# Searching films that contain tellurium for a target electron affinity

We seek, among 11 films that contain tellurium, a crystal whose electron affinity equals 3.47 eV to within 0.04 eV, calculating the electron affinity of each candidate in turn with GPAW using PBE. Previous calculations have established the band gap for each candidate, and the table that follows gathers these results.

\begin{tabular}{lrrr}
\hline
candidate & crystal structure & film & band gap (eV) \\
\hline
Li4Cu2Te3(111) & – & 11 Å, Cu at the surface & 0.918 \\
NaBiTe2(11-20) & R-3m & 6.8 Å & 0.432 \\
Bi4AsTe4I(010) & C2/m & 8.7 Å & 0.362 \\
Ge2SnTeSe2(11-20) & P3m1 & 8.3 Å & 0.791 \\
TeO3(100) & Pnma & 7.9 Å & 0.665 \\
GeTe(11-20) & R3m & 16.9 Å & 0.662 \\
SnPbTe2(11-20) & R-3m & 4.6 Å & 0.910 \\
ZnBeTeS(11-20) & R3m & 7.8 Å & 1.974 \\
Cd5Te2Se3(100) & Imm2 & 4.5 Å & 1.902 \\
MgZnTe2(11-20) & P3m1 & 11.2 Å & 2.060 \\
ZnCd2Te2S(010) & Cm & 6.6 Å & 1.696 \\
\hline
\end{tabular}

The choice of candidates was guided by earlier results for films that contain tellurium, in which a larger band gap is mostly accompanied by a smaller electron affinity.

1. The first candidate is Ge2SnTeSe2(11-20), whose electron affinity comes out as 4.05 eV.
2. The value lies above the target, which points to a candidate whose band gap is larger. For Li4Cu2Te3(111), with 0.918 eV, the result is 4.06 eV.
3. Against expectation, Li4Cu2Te3(111) takes the search further from the target, showing that the band gap does not account for everything. As the result exceeds the target, the search turns to a crystal with a larger band gap, namely Cd5Te2Se3(100) (1.902 eV), and obtains 3.71 eV.
4. Too high a result leads next to MgZnTe2(11-20), whose band gap of 2.060 eV is larger, and the calculation gives 3.46 eV.

The calculation for MgZnTe2(11-20) gives 3.46 eV, which meets the target, so four runs suffice.